Electron affinity of films with (100) faces: search for a target value

Among 9 films with (100) faces, one with an electron affinity of 2.62 eV, within 0.07 eV, was sought. Each candidate was calculated in turn with PBEsol in VASP.

Each candidate's band gap, known from previous calculations, is shown in the table below.

| candidate | crystal structure | film | band gap (eV) |
|---|---|---|---|
| KCdSb(100) | P4/nmm | 9.6 Å | 0.4 |
| Mg5Zn2O7(100) | C2/m | 9.4 Å | 2.0 |
| Al2Ga2AsP2Cl3(100) | – | 10 Å, As at the surface | 1.3 |
| K2Na3Cl5(100) | I4/mmm | 8.4 Å | 4.3 |
| Ga3As2P(100) | Imm2 | 5.9 Å | 0.2 |
| MgCd4Te3Se2(100) | I-4m2 | 9.0 Å | 1.4 |
| InAlN2(100) | Pmn2_1 | 8.2 Å | 1.1 |
| Si5C(100) | I-4m2 | 3.6 Å, H-capped | 0.8 |
| BaScIO2(100) | Cmcm | 6.0 Å | 2.2 |

Previous results for films with (100) faces indicated that the electron affinity mostly fell as the band gap rose, those with a larger band gap having a smaller electron affinity. The search followed this.

The first candidate was KCdSb(100), with an electron affinity of 2.79 eV.

Too high, so the search moved to a larger band gap, choosing Si5C(100) at 0.8 eV. It gave 3.48 eV.

With Si5C(100), the result moved away from the target despite its band gap. The rule of thumb did not hold here, and the search went on. Being too high, the result pointed to a larger band gap. Mg5Zn2O7(100) (2.0 eV) was calculated next and gave 2.65 eV.

The crystal sought had been found, after three runs.